Among 11 crystals with the wurtzite structure, the search is for a crystal with a band gap of 2.712 eV, within 0.100 eV, and the candidates are taken one by one and calculated with HSE06+D3(BJ) using VASP 6.6.1. The crystal structures used in these calculations had previously been relaxed with PBEsol. The mean atomic mass of each candidate is already known and is listed in the table below.

```
candidate  mean atomic mass (u)
CdO                       64.20
HgSe                     139.78
GaP                       50.35
SiC                       20.05
BP                        20.89
InAs                      94.87
BeTe                      68.31
CdS                       72.23
AlP                       28.98
InP                       72.90
MgO                       20.15
```

The choice of candidates is guided by earlier results for crystals with the wurtzite structure, in which the band gap is mostly smaller where the mean atomic mass is higher.

The search opens with SiC, for which the band gap comes to 3.184 eV.

The result is too high, so a candidate with a higher mean atomic mass is needed, and AlP, at 28.98 u, gives 2.682 eV.

The search therefore ends with this crystal, which matches the target of 2.712 eV after two runs.